# Finding the biaxial strain in the (100) plane at which Ni2SiGe (P2_1/m) reaches a target density

To find the biaxial strain in the (100) plane that gives Ni2SiGe (P2_1/m) a density of 7.08 g/cm³ (within 0.01 g/cm³), I ran a series of PBEsol calculations in SIESTA. Of all the settings one might want, only -1.6, -0.8, 0, +0.8 and +1.6 % can actually be computed.

The first calculation is at +0.8 % and yields 7.14 g/cm³.

The value so far is too high. Since stretching a crystal usually lowers its density, the next setting to try is +1.6 %, which gives 7.08 g/cm³. That falls within the tolerance around the target, which ends the search.